**A target longitudinal speed of sound for KMgH3 (cubic perovskite) and the strain along [111] under uniaxial stress that yields it**

This search concerns KMgH3 (cubic perovskite). We want its longitudinal speed of sound to come to 6.913 km/s, within 0.006 km/s, by choosing the strain along [111] under uniaxial stress. Each setting is calculated with PBEsol in Quantum ESPRESSO. Only a fixed set of settings is available. These are -2.25, -1.5, -0.75 and 0 %.

The first run is at 0 %. It gives 6.838 km/s. The first run sits at one end of the available settings. Its value is too low. Settings on one side remain to be tried. Next comes −0.75 %, with a result of 6.872 km/s. By a straight line through the last two points, the target lies at about −1.65 %. We run at −1.5 %, the nearest setting. This gives 6.915 km/s. 6.915 km/s at −1.5 % is within the tolerance. The search is complete after three runs.